**Finding the pressure that gives Cd3Ni4Ge3 (P2/m) a chosen change in volume per atom**

Here the change in volume per atom of Cd3Ni4Ge3 (P2/m) should come out at −11.0 %, within 0.4 %. The unknown is the pressure. We search for it with PBEsol runs in GPAW. The available settings are 5, 10, 15 and 20 GPa. No others can be run.

Run one, at 5 GPa, returns −3.6 %. Starting at an extreme setting gave a value that was too high. Only one direction is now open. The next run uses 15 GPa and returns −9.1 %.

Fit a straight line to the last two points. It meets the target at about 18.5 GPa. So the next run is at 20 GPa, the nearest setting, and gives −11.2 %. This is within the tolerance, so the search ends.